# Searching crystals that contain bismuth for a target band gap

We look among 13 crystals that contain bismuth for a band gap of 3.233 eV within 0.090 eV, calculating one candidate after another with MS2 in GPAW. The geometries come from an earlier relaxation with r2SCAN.

The table gives the known mean atomic mass for every candidate.

| candidate | structure | mean atomic mass (u) |
|---|---|---|
| Tl2SnBiAsS6 | P3 | 91.2 |
| BiFeO3 | R3c | 62.6 |
| TiBiO3 | R-3c | 61.0 |
| ScBiO3 | R3c | 60.4 |
| Bi2O3 | P2_1/c | 93.2 |
| InAuBi | half-Heusler | 173.6 |
| Bi2O3 | P-3m1 | 93.2 |
| GaBi | zinc blende | 139.4 |
| NaBi2 | cubic Laves | 147.0 |
| K2SnBiAsS6 | P3 | 61.2 |
| Bi2O3 | P-4b2 | 93.2 |
| Li6BiSb | P4/mmm | 46.5 |
| BaCaPd4Bi4 | I4/mmm | 143.9 |

In earlier results for crystals that contain bismuth, mean atomic masses and band gaps mostly move in opposite directions, a higher mean atomic mass going with a smaller band gap. This guides the choice.

The first run, for NaBi2, gives 0.000 eV. Below the target, so a lower mean atomic mass is needed: ScBiO3, at 60.4 u, gives 3.175 eV. This crystal is therefore the answer, found after two runs.